Choice of strain along [110] under uniaxial stress for a target mean nearest-neighbour distance in TiAl (P4/nmm)

We look for the strain along [110] under uniaxial stress at which TiAl (P4/nmm) has a mean nearest-neighbour distance of 2.736 Å, within 0.001 Å. The runs use r2SCAN in the unnamed code. The calculations are restricted to the settings 0, +1, +2 and +3 %.

The first run, at 0 %, gives 2.760 Å. The first run, made at the end of the available range, gave too high a value. This leaves the settings on one side only. Of these, +1 % is next, and it yields 2.753 Å. The linear estimate from the last two runs is about +3.4 %. The next run is at the nearest setting, +3 %, and gives 2.736 Å. The tolerance is met, so no further run is needed.